## Nb2O5 (C2/c): steering its band gap with the share of Nb replaced by Ta

Which share of Nb replaced by Ta brings the band gap of Nb2O5 (C2/c) to 3.1 eV, give or take 0.1 eV? Runs with PBEsol in VASP 6.6.1 settle it. The available runs cover 0, 25, 50, 75 and 100 % and nothing in between.

We start at 75 % and obtain 2.9 eV. That is too low, and a single run does not show which way to go, so a second run follows at 25 %. It gives 2.7 eV.

The last change was in the wrong direction. A run at 100 %, on the other side, yields 3.1 eV. The value meets the target of 3.1 eV within the tolerance. The search is complete after three runs.